This entry searches 8 films with (11-20) faces that contain tellurium for an ionisation energy of 4.107 eV, allowing a deviation of 0.030 eV. Each candidate is calculated separately with PBE in VASP. Previous calculations have established the band gap of all candidates. The values are collected in the table that follows.

```json
[
  {"candidate": "ZnCd2Hg2Te5(11-20)", "crystal structure": "R3m", "film": "6.9 Å", "band gap (eV)": 1.1},
  {"candidate": "MgPbTeSe(11-20)", "crystal structure": "R3m", "film": "8.5 Å", "band gap (eV)": 1.6},
  {"candidate": "Ge2SnTe3(11-20)", "crystal structure": "–", "film": "13 Å, Sn at the surface", "band gap (eV)": 0.2},
  {"candidate": "Zn5Te2Se2S(11-20)", "crystal structure": "R3m", "film": "8.3 Å", "band gap (eV)": 1.7},
  {"candidate": "Zn2Hg3Te3Se2(11-20)", "crystal structure": "R3m", "film": "6.7 Å", "band gap (eV)": 1.0},
  {"candidate": "MgCd2Te3(11-20)", "crystal structure": "P3m1", "film": "9.3 Å", "band gap (eV)": 1.7},
  {"candidate": "SnPbTe3(11-20)", "crystal structure": "R3m", "film": "6.5 Å", "band gap (eV)": 0.3},
  {"candidate": "Mg4TeSe3(11-20)", "crystal structure": "R3m", "film": "8.7 Å", "band gap (eV)": 2.3}
]
```

The selection is guided by a trend found earlier for films with (11-20) faces that contain tellurium: those with a larger band gap tend to have a higher ionisation energy.

The first candidate is Zn2Hg3Te3Se2(11-20), for which the ionisation energy comes out as 5.252 eV. A smaller band gap is called for, as the last value was too high. For Ge2SnTe3(11-20), with a band gap of 0.2 eV, the calculation gives 4.100 eV. This crystal is the one sought, and the search concludes after two runs.